At which pressure does the volume per atom of Sr2MoO4 (I4/mmm) come to 13.55 Å³, within 0.03 Å³? This is answered with calculations in UPET, using PET-OMAD-S. Calculations are available only at 0, 2, 4 and 6 GPa.

The first run is at 0 GPa. It gives 13.75 Å³. The current value is too high. From physics, pressure lowers the volume per atom. The search therefore moves to 2 GPa. This run gives 13.56 Å³. That meets the target of 13.55 Å³. No further runs are needed.